**Tuning the density of LiAgSe (P2_1) by varying the biaxial strain in the (001) plane**

We look for the biaxial strain in the (001) plane that brings the density of LiAgSe (P2_1) to 5.84 g/cm³, with a tolerance of 0.01 g/cm³, using PBEsol calculations in VASP. The set of available settings is limited to 0, +0.5, +1 and +1.5 %.

The first run, at 0 %, gives 5.91 g/cm³.

Our value is too high. It is known that stretching a crystal usually lowers its density, so the search continues with +0.5 %. This gives 5.88 g/cm³.

From a straight line through the two most recent points, the target lies near +1.17 %. At +1 %, the nearest available setting, the result is 5.85 g/cm³.

That is within the tolerance, so the search finishes after three runs.